There are 11 crystals that contain gadolinium to choose from. We want one with a formation energy of -0.641 eV/atom, give or take 0.100 eV/atom. We calculate one candidate at a time with PBE in VASP. Below is the known mean atomic mass for each candidate.

```
candidate          mean atomic mass (u)
Gd2O3 (P-3m1)                        72
GdCdHgPt (F-43m)                    166
Gd8Se3SO8 (P-3m1)                    83
Gd3TiC (Pm-3m)                      106
Gd2Se2S (P-6m2)                     101
Gd3SbC (Pm-3m)                      121
GdMnPb (P6_3/mmc)                   140
GdAgHgPt (F-43m)                    165
LaGdSeO2 (P3m1)                      81
GdAlO3 (R-3c)                        46
KGdCr2O6 (P4/mmm)                    40
```

For crystals that contain gadolinium, earlier results show that the mean atomic mass and the formation energy mostly rise together. So a higher mean atomic mass points to a higher formation energy. I chose candidates with this in mind.

We start with GdAgHgPt. The result is -0.490 eV/atom.

Since the result is too high, we look for a lower mean atomic mass. Gd3SbC has 121 u. Its result is -0.658 eV/atom.

This result is within the tolerance, so the search is over. This is the crystal we wanted.